This search goes through 10 crystals that contain oxygen for an electronic permittivity of 3.2, within 0.1. LDA calculations in the unnamed plane-wave code treat one candidate at a time. The structures used here are PBEsol relaxations.

Each candidate's band gap is already known from earlier calculations, as listed below.

| candidate | band gap (eV) |
|---|---|
| SiO2 (P4_12_12) | 5.365 |
| Li2TaNbO6 (R3) | 3.463 |
| MgZnO2 (R-3m) | 2.253 |
| SiO2 (Pbcn) | 5.622 |
| Sr3V2O8 (R-3m) | 3.587 |
| TiO2 (Pbcn) | 2.593 |
| GeO2 (Pbcn) | 1.861 |
| ZnCdC2O6 (R-3) | 3.196 |
| SrTiO3 (Amm2) | 1.847 |
| CaZnC2O6 (R-3) | 3.951 |

Earlier results for crystals that contain oxygen show that those with a larger band gap mostly have a lower electronic permittivity. This guides the choice of candidate.

1. The first candidate is Sr3V2O8, with an electronic permittivity of 3.9.
2. The result exceeds the target, so a crystal with a larger band gap follows. CaZnC2O6, with 3.951 eV, gives 3.1.

After two runs, CaZnC2O6 reaches the target with 3.1.